**Finding the thickness of a film with (110) faces that gives HgSe (zinc blende) the wanted minimum direct gap**

At which thickness of a film with (110) faces does the minimum direct gap of HgSe (zinc blende) reach 0.95 eV, within 0.03 eV? To answer this, we ran rSCAN calculations in GPAW. All geometries were relaxed with r2SCAN first, and the values here were calculated on those. Keep in mind that results exist only at 4.3, 6.5, 8.7 and 10.9 Å.

We start at 8.7 Å, which gives 0.87 eV.

Too low so far. To see which way the value moves, we add a run at 4.3 Å, which gives 1.39 eV.

The runs at 4.3 Å and 8.7 Å fall on either side of the target, so we pick 6.5 Å between them. The result is 0.95 eV.

That result is within the tolerance, which ends the search.